We look for the biaxial strain in the (0001) plane at which Hf3CN2 (P6_322) has a mean nearest-neighbour distance of 2.309 Å, within 0.001 Å, and run r2SCAN calculations in VASP to find it. The data set contains runs at 0, +0.8, +1.6 and +2.4 % only.

At 0 %, the first calculation yields 2.280 Å. Because the value is too low and stretching a crystal usually moves its atoms apart, the search chooses +0.8 % next. That run returns 2.289 Å. The last two runs, joined by a straight line, point to about +2.58 %. The closest available setting, +2.4 %, gives 2.309 Å. That matches the target of 2.309 Å within the tolerance, and the search ends after three runs.